At which strain along [001] under uniaxial stress does the volume per atom of Na4FeO3 (Cc) come to 14.818 Å³, within 0.010 Å³? This is determined from PBEsol calculations carried out in Quantum ESPRESSO 7.5. Within the present scheme, calculations are possible exclusively at -1, 0, +1 and +2 %.

The first run, at +2 %, gives 14.982 Å³.
The current value is too high. It is known that stretching a crystal usually gives it more volume. The search therefore moves to +1 %, which yields 14.900 Å³.
From a linear estimate based on the last two runs, the target lies at about 0.0 %. The next run is therefore made at 0 %, the nearest available setting, and gives 14.818 Å³.
With this result inside the tolerance, the search ends.